We have 16 crystals that contain selenium and want one whose band gap is 0.790 eV, give or take 0.060 eV. We calculate the band gap for one candidate after another with r2SCANh in VASP 6.6.1. Before these calculations, we relax the crystal structures with a different method, PBE+D3(BJ).

The table gives the mean atomic mass of each candidate, which we know from the start:

| candidate | mean atomic mass (u) |
|---|---|
| PtSn3Se3S5 (Pm) | 79.04 |
| SnSe2 (CdI2 type) | 92.22 |
| GaIn3Se2S2 (P3m1) | 79.53 |
| In2TeSe (R3m) | 109.05 |
| W4Se5S3 (Pm) | 102.20 |
| Ga2SeS (R3m) | 62.62 |
| In4Se3S (P-6m2) | 91.03 |
| Al2SeS (R3m) | 41.25 |
| AlGa3SeS3 (P3m1) | 51.41 |
| In2SeS (R3m) | 85.17 |
| Mo4Te2Se3S3 (P3m1) | 81.01 |
| WMoSe4 (P-6m2) | 99.28 |
| Ga3InSeS3 (P3m1) | 62.39 |
| SnSeS (P3m1) | 76.58 |
| Al2Ga9InSe3S9 (P31m) | 55.07 |
| GeSn3Se3S5 (Pm) | 68.83 |

We lean on a trend from earlier results. In crystals that contain selenium, the ones with a higher mean atomic mass mostly show a smaller band gap, and that tells us where to look. We try W4Se5S3 first and find 1.392 eV. Too high. We move to a higher mean atomic mass and take In2TeSe, whose mean atomic mass is 109.05 u. It gives 0.768 eV. That is the one we want, so we stop the search after two runs.